A search over crystals of space group Pmn2_1 for a given density

Which of 10 crystals of space group Pmn2_1 has a density of 5.082 g/cm³, within 0.200 g/cm³? The density is calculated for one candidate at a time, with PET-OMat-S in UPET 0.3.1.

The following table gives the known mean atomic mass of every candidate.

```json
[
  {"candidate": "Al4SiGeS10", "mean atomic mass (u)": 33.08},
  {"candidate": "Ru2B3C", "mean atomic mass (u)": 41.10},
  {"candidate": "MgCoO2", "mean atomic mass (u)": 28.81},
  {"candidate": "InNiPdSb", "mean atomic mass (u)": 100.42},
  {"candidate": "Ag3AsS4", "mean atomic mass (u)": 65.85},
  {"candidate": "CoSbS", "mean atomic mass (u)": 70.92},
  {"candidate": "AlNi2As", "mean atomic mass (u)": 54.82},
  {"candidate": "MgAu2SiS4", "mean atomic mass (u)": 71.82},
  {"candidate": "Ga4CdAu", "mean atomic mass (u)": 98.05},
  {"candidate": "Li3TaO4", "mean atomic mass (u)": 33.22}
]
```

For crystals of space group Pmn2_1, earlier results indicate that a higher mean atomic mass mostly goes with a higher density, and the choice of candidates is guided by this.

The calculation for Al4SiGeS10, the first candidate, yields 2.509 g/cm³.

This is too low, so a crystal with a higher mean atomic mass is chosen next: Ag3AsS4, with a mean atomic mass of 65.85 u. It gives 4.707 g/cm³.

From the last two results, a linear estimate places the target near a mean atomic mass of 71.44 u. MgAu2SiS4, with 71.82 u, is the nearest candidate left and gives 5.087 g/cm³.

This agrees with the target of 5.082 g/cm³ within the tolerance, which identifies the crystal sought after three runs.